### Tuning the density of states near the Fermi level of NbW (Cmmm) by thickness of a film with (010) faces

This search determines the thickness of a film with (010) faces that brings the density of states near the Fermi level of NbW (Cmmm) to 0.77 states/eV per atom, within 0.02 states/eV per atom. Calculations use PBE and are performed in Quantum ESPRESSO 7.5. Runs are available only at the following settings: 4.6, 9.1, 13.7 and 18.2 Å.

First run: setting 13.7 Å, result 0.81 states/eV per atom.

The value is too high, and the direction of change is not yet known. A second run at 18.2 Å gives 0.77 states/eV per atom.

This value lies within the tolerance around the target of 0.77 states/eV per atom, so the search stops here.